The aim is to identify, among 8 sheets that contain sulfur, one whose ionisation energy equals 5.67 eV within 0.02 eV. Each candidate is calculated separately in Quantum ESPRESSO using rVV10. Relaxation of the crystal structures had been carried out beforehand with PBE+D3(BJ).

The band gap of each candidate is known from earlier calculations and is listed below.

\begin{tabular}{lrr}
\hline
candidate & form & band gap (eV) \\
\hline
SnS2 & parallel, S over S & 1.41 \\
HfSeS & 2 layers & 0.69 \\
PtS2 & 2 layers & 0.78 \\
WMoS4 & single layer & 1.79 \\
MoS2 & 4 layers & 0.88 \\
WS2 & single layer & 1.94 \\
Sb2S3 & 2 layers & 1.03 \\
Mo2Se3S & 2 layers & 0.95 \\
\hline
\end{tabular}

Previous results for sheets that contain sulfur suggest that the ionisation energy is mostly higher when the band gap is larger, and the candidates are chosen accordingly. The search begins with Sb2S3, for which the calculated ionisation energy is 5.99 eV. Too high, so PtS2 is tried next, with a smaller band gap of 0.78 eV. Its result is 5.67 eV. This is close enough to the target of 5.67 eV, and the search concludes with this crystal after two runs.